Using PBEsol in GPAW, we searched for the strain along [001] under uniaxial stress that brings the mean nearest-neighbour distance of Na2Se (antifluorite) to 2.943 Å, with a tolerance of 0.001 Å. The calculations could only be carried out at -2, -1, 0, +1 and +2 %, so the answer has to be read from these settings.

Our starting point was -1 %, where the calculation gave 2.928 Å.

Since stretching a crystal usually moves its atoms apart, and the value found so far was too low, the search shifted to +1 %, where the result was 2.938 Å.

Drawing a straight line through the two most recent results puts the target near +2.0 %. We therefore chose +2 %, which is as close as the settings allow, and found 2.943 Å.

Since this is within the tolerance, the search was complete.